Calculations with PBE+D3(BJ) in GPAW were run to find the biaxial strain in the (0001) plane that brings the minimum direct gap of HfSnSe3S (P3m1) to 1.033 eV, within 0.010 eV. Runs are restricted to -1.5, 0, +1.5 and +3 %, and no intermediate settings can be computed.

The first run, at 0 %, gives 0.952 eV. One run leaves the direction open, and the value is too low. The second run, at -1.5 %, gives 0.847 eV. According to a straight line through the last two runs, about +1.2 % should meet the target. The run at +1.5 %, the closest setting, gives 1.033 eV. Since the result falls within the tolerance of the target, the search ends.